# Search over pressure for a given change in volume per atom of ZrHfO4 (R-3m)

Aim: find the pressure at which the change in volume per atom of ZrHfO4 (R-3m) reaches −2.3 %, within 0.1 %. Calculations with MACE-MPA-0 in MACE answer this. Only the settings 1.5, 3, 4.5 and 6 GPa can be computed.

Run 1 is at 1.5 GPa. It gives −0.6 %. The value from the first run is too high. That run used an extreme setting, so only one direction is left. We take 4.5 GPa next. The result is −1.8 %. A linear estimate from the last two runs gives about 5.7 GPa. The run is made at 6 GPa, the nearest setting. Result: −2.3 %. The target −2.3 % is met within the tolerance. The search ends here.